**Dependence of the band gap of CdTe (zinc blende) on share of Cd replaced by Zn**

A search was made for the share of Cd replaced by Zn that brought the band gap of CdTe (zinc blende) to 2.4 eV, within 0.1 eV, using calculations with HSE06@PBE in GPAW 26.7.0. The calculations used structures that had previously been relaxed with LDA. No settings other than 0, 25, 50, 75 and 100 % could be used for the runs.

The search began at 0 %, where the result was 1.6 eV. Because the opening run sat at an extreme of the range and its result fell short of the target, the search continued from the one side left open. Setting 25 % was tried next and yielded 1.8 eV.

A linear estimate put the target at approximately 100 %. The closest setting that could be used was 100 %, where the result was 2.4 eV. As this was within the tolerance, the search stopped at that point.